At what biaxial strain in the (0001) plane does the band gap of Li3P (P6_3/mmc) come to 2.036 eV within 0.010 eV? I determined this with PBE0 calculations in Quantum ESPRESSO. I used structures relaxed with PBEsol as input for these calculations. The available runs cover -2, -1, 0, +1 and +2 % and nothing in between.

The first run, at −1 %, gives 1.891 eV. The result lies below the target. I do not yet know which way to go, so I try 0 %, which gives 1.943 eV. A straight line through the last two runs reaches the target at about +1.8 %. The nearest setting available is +2 %, which gives 2.035 eV. That is close enough, so no further runs were needed.